For Ge (diamond), we seek the share of Ge replaced by Si at which the lattice parameter a equals 5.691 Å within 0.010 Å, using PBEsol calculations in GPAW. For reference, the available settings are 0, 12.5, 62.5, 75 and 100 %, and no others.

The search starts at 12.5 %, with a result of 5.651 Å.

With the value too low and only one point so far, we add a run at 62.5 %, which gives 5.527 Å.

That step led in the wrong direction. At 0 %, on the opposite side, the result is 5.691 Å.

The value is now close enough to 5.691 Å, and the search ends after three runs.